A screen of crystals of space group I4/mmm for a chosen formation energy

Among 10 crystals of space group I4/mmm, we look for a formation energy of -2.8316 eV/atom, give or take 0.1000 eV/atom. The candidates are calculated one after another using PBEsol in SIESTA. For each candidate, the mean nearest-neighbour distance is known from earlier calculations and appears below.

| candidate | mean nearest-neighbour distance (Å) |
|---|---|
| Li2AgF3 | 2.0232 |
| BaLi2Ta2O7 | 2.0448 |
| LaNi2Si2 | 2.4915 |
| Na4LiF5 | 2.1960 |
| Ta2O5 | 1.9008 |
| CaMg2 | 3.1839 |
| In4Ni3 | 2.6839 |
| Nb3Au2 | 2.8232 |
| Al4Cu | 2.6750 |
| Zr2Pb3O7 | 2.1977 |

In earlier results for crystals of space group I4/mmm, mean nearest-neighbour distance and formation energy mostly rise together: a larger mean nearest-neighbour distance tends to mean a higher formation energy.

1. We start with CaMg2, whose formation energy comes out as -0.0668 eV/atom.
2. We need to come down, so we try a smaller mean nearest-neighbour distance: Zr2Pb3O7 at 2.1977 Å, which gives -2.3297 eV/atom.
3. Linear estimate from the last two results: a mean nearest-neighbour distance of about 1.9790 Å. The nearest remaining candidate is Li2AgF3, with 2.0232 Å, and it gives -2.2353 eV/atom.
4. Against expectation, Li2AgF3 ends up further from the target. The mean nearest-neighbour distance is only part of the picture, and the search continues. With the result above the target, the next choice is Ta2O5, which has a smaller mean nearest-neighbour distance of 1.9008 Å. Its result is -2.8020 eV/atom.

That matches the target of -2.8316 eV/atom, so this is the crystal we were looking for, found after four runs.